Among 8 crystals that contain nitrogen, we looked for one with a density of 7.1 g/cm³, within 0.2 g/cm³. The density was calculated with PBEsol in VASP 6.6.1, candidate by candidate. For each candidate, the mean atomic mass was known in advance. The table gives it.

| candidate | mean atomic mass (u) |
|---|---|
| ZrGeN2 (P4/mmm) | 47.97 |
| Zr2W3MoN6 (Cm) | 76.16 |
| Nb4VN5 (I4/m) | 49.26 |
| ScAlN2 (Pmmn) | 24.99 |
| Al4As3N (Amm2) | 43.34 |
| AuCSN (R3m) | 63.76 |
| YSc2AlN4 (R-3m) | 32.73 |
| Cr2FeRuN (P4/mmm) | 54.98 |

Earlier results for crystals that contain nitrogen showed a pattern. Those with a higher mean atomic mass mostly had a higher density. This guided the choice.

The first candidate was Zr2W3MoN6. Its density came out as 12.0 g/cm³.

That was too high. So a crystal with a lower mean atomic mass came next: ZrGeN2, with 47.97 u. It gave 6.7 g/cm³.

From the last two results, a straight line pointed to a mean atomic mass near 50.10 u. We took Nb4VN5, whose mean atomic mass was 49.26 u. It gave 8.1 g/cm³.

The search ended without a match. The results so far and the search rule put the wanted mean atomic mass between 47.97 u and 49.26 u. No untried candidate lay in that range. The closest result was that of ZrGeN2, at 6.7 g/cm³.